Selection by minimum direct gap among sheets that contain iodine

Which of 14 sheets that contain iodine has a minimum direct gap of 2.628 eV, within 0.100 eV? To answer this, the minimum direct gap is computed for each candidate in turn, with r2SCAN in VASP.

The table below lists the mean nearest-neighbour distance of each candidate as obtained in earlier calculations.

| candidate | mean nearest-neighbour distance (Å) |
|---|---|
| Ag2IBr | 2.783 |
| ThTe2I2 | 3.007 |
| PbI2 | 3.256 |
| BiTeI | 3.126 |
| CuI | 2.582 |
| GaI3 | 2.795 |
| PbIBr | 3.116 |
| In2IBr | 3.049 |
| KI | 3.501 |
| NbIBrO | 2.296 |
| Na2IBr | 2.914 |
| Cu2IBr | 2.508 |
| SrSnI2F2 | 2.792 |
| CaSnI2F2 | 2.711 |

For sheets that contain iodine, a larger mean nearest-neighbour distance has in earlier results usually been accompanied by a larger minimum direct gap. The next candidate was selected accordingly.

1. The search begins with NbIBrO, which gives 1.179 eV.
2. Since the result is too low, CaSnI2F2 is chosen next for its larger mean nearest-neighbour distance of 2.711 Å. Its calculated value is 2.897 eV.
3. By a straight line through the last two points, the target corresponds to a mean nearest-neighbour distance of about 2.646 Å. CuI, with 2.582 Å, is the closest of the remaining crystals and gives 2.616 eV.

This crystal is therefore the one sought.